Finding the biaxial strain in the plane normal to [001] that gives Bi2Se3 (tetradymite) a chosen band gap

The target is a band gap of 0.60 eV for Bi2Se3 (tetradymite), within 0.02 eV. The setting to vary is the biaxial strain in the plane normal to [001]. Each run uses r2SCAN+rVV10 in the unnamed code. Only the following settings can be computed: -3.09, -3.02, -1.95, 0, +2.03, +2.13 and +2.47 %.

A run at +2.47 % comes first. It returns 0.41 eV. An extreme setting was tried first. The value there is too low. Only one direction is left open. Setting 0 % is run next. It yields 0.60 eV. This matches the target of 0.60 eV within the tolerance. The search ends after two runs.